The task is to find a crystal among 13 films that contain tin whose ionisation energy is 4.294 eV. A deviation of 0.090 eV is allowed. We calculate one candidate after another with HSEsol in VASP. These calculations start from structures relaxed with PBEsol. Earlier calculations give the band gap of every candidate. These values are listed below.

```
candidate,crystal structure,film,band gap (eV)
SnPbTeSe(11-20),R3m,6.6 Å,0.6
SnC(10-10),P6_3mc,"9.2 Å, H-capped",2.7
SnF2(001),P2_12_12_1,8.2 Å,4.6
SnPb2S3(001),Immm,12.4 Å,1.0
Si2Sn(100),I4_1/amd,"4.1 Å, H-capped",2.0
Ge2SnSe3(010),Cm,6.0 Å,1.0
Si3Sn(11-20),R3m,"8.1 Å, H-capped",1.7
Sn2TeSe(11-20),R-3m,4.3 Å,1.6
SnPbSeS(11-20),R3m,8.4 Å,1.4
Si2Ge3Sn(010),Imm2,"18.2 Å, H-capped",1.0
SnTe(001),rock salt,12.6 Å,0.6
Si5Sn(11-20),P3m1,"4.0 Å, H-capped",2.7
SnO2(100),rutile,9.5 Å,3.0
```

The choice is guided by earlier results for films that contain tin. In those, the band gap and the ionisation energy mostly increase together. A larger band gap therefore points to a higher ionisation energy. The first candidate is SnC(10-10). Its ionisation energy comes out as 5.058 eV. The result is above the target. The next candidate should have a smaller band gap. We take Si2Sn(100), whose band gap is 2.0 eV. It gives 5.168 eV. Against the rule of thumb, Si2Sn(100) moved the result away from the target. So the band gap does not explain everything. The search continues. We are above the target. Next is SnPbSeS(11-20), with a smaller band gap of 1.4 eV. Its result is 4.814 eV. Too high. We move to a smaller band gap and choose SnPb2S3(001) (1.0 eV). The result is 4.250 eV. The result is close enough to the target. This crystal is the answer.